I look for a band gap of 0.81 eV, within 0.10 eV, among 8 crystals of space group I-4. The calculations are done with PBE in the unnamed code, one crystal at a time. Earlier calculations give me the mean nearest-neighbour distance for each candidate, as follows.

```
candidate	mean nearest-neighbour distance (Å)
HfTi2SnO8	1.9031
KIn2AgSe4	2.7085
BaCaHfSnO6	2.1962
ScPS4	2.1374
KIn2AgS4	2.5817
Zr2SiGeO8	1.8003
KIn2AgTe4	2.9109
Cu2HgSnS4	2.3718
```

Among crystals of space group I-4, a larger mean nearest-neighbour distance has mostly gone with a smaller band gap in earlier results, so I let that steer the search.

Starting with Zr2SiGeO8, I get 3.99 eV. The result is too high. The next candidate should have a larger mean nearest-neighbour distance, so I take KIn2AgS4, with 2.5817 Å, and obtain 0.92 eV. A linear estimate from the last two runs gives a mean nearest-neighbour distance of about 2.6097 Å. The closest candidate still available is KIn2AgSe4, at 2.7085 Å, and it comes out at 0.55 eV. So the search finds nothing. My results, read together with the rule behind the search, put the wanted mean nearest-neighbour distance between 2.5817 Å and 2.7085 Å, yet I have no untried candidate in that range. For reference, the closest value was the one for KIn2AgS4, 0.92 eV.